Which of 11 crystals of space group I4/mmm has a density of states near the Fermi level of 0.327 states/eV per atom, within 0.020 states/eV per atom? This is answered by calculating the density of states near the Fermi level of one candidate at a time, with LDA in CP2K 2026.2. The geometries were not relaxed with the method used for the values here, but with PBEsol. Each candidate's mean atomic mass was available from the start and is listed below.

```
candidate  mean atomic mass (u)
ScNi2Si2                  43.70
TlNi2S2                   77.18
LaNi2P2                   63.65
VAl3                      32.97
YNi2Si2                   52.49
ZrGa2Fe2                  68.47
TiH2                      16.63
CsFe2As2                  78.89
Al3Cu2                    41.61
ZrCo2Si2                  53.05
Co2NiSi6                  38.34
```

The choice of candidates is guided by earlier results for crystals of space group I4/mmm. In these, a higher mean atomic mass has mostly come with a higher density of states near the Fermi level.

The search starts with VAl3, whose density of states near the Fermi level turns out to be 0.255 states/eV per atom. That is below the target. The next candidate therefore has a higher mean atomic mass: Co2NiSi6, at 38.34 u, which gives 0.236 states/eV per atom. With Co2NiSi6, the result went the wrong way. This shows that the mean atomic mass is not the only factor, and the search continues from here. To bring the result up, the search picks a crystal with a higher mean atomic mass: Al3Cu2 (41.61 u). It gives 0.330 states/eV per atom. It matches the target of 0.327 states/eV per atom, so the search ends here.